## Screening crystals that contain tantalum by mean nearest-neighbour distance

This search goes through 12 crystals that contain tantalum to find one whose mean nearest-neighbour distance is 2.078 Å, within 0.030 Å. Candidates are run one at a time with PET-OMat-S in UPET.

We already have the mean atomic mass for all candidates, as listed here.

| candidate | structure | mean atomic mass (u) |
|---|---|---|
| ZrTa3C4 | C2/m | 85.26 |
| HfTa3O8 | C2/m | 70.78 |
| Ta4Al8CuPt3 | Immm | 99.28 |
| HfTaNb2N4 | P-6m2 | 75.16 |
| TaTlPt | half-Heusler | 193.47 |
| ZrTa | Cmmm | 136.09 |
| Ta3Be2 | P4/mbm | 112.17 |
| ScTaPb2O6 | Amm2 | 73.63 |
| TaGe2B | P3m1 | 84.25 |
| Li2TaNbO6 | Fm-3m | 38.37 |
| Ta4FeS8 | F-43m | 79.70 |
| Ta3NbC2 | P3m1 | 109.96 |

To choose the next candidate, the workflow relies on earlier results for crystals that contain tantalum: in these, a higher mean atomic mass mostly comes with a larger mean nearest-neighbour distance. Our first calculation, for Ta3Be2, gives a mean nearest-neighbour distance of 2.379 Å. The target lies below this result, so the search continues with HfTa3O8, which has a lower mean atomic mass of 70.78 u. It yields 2.038 Å. The linear estimate from the last two results is a mean atomic mass of about 75.64 u. We take HfTaNb2N4, the nearest candidate left with 75.16 u, and obtain 2.221 Å. Since the value is too high, we pick ScTaPb2O6, whose mean atomic mass is lower at 73.63 u. The calculation gives 2.058 Å. This crystal therefore meets the target of 2.078 Å, and the search is complete after four runs.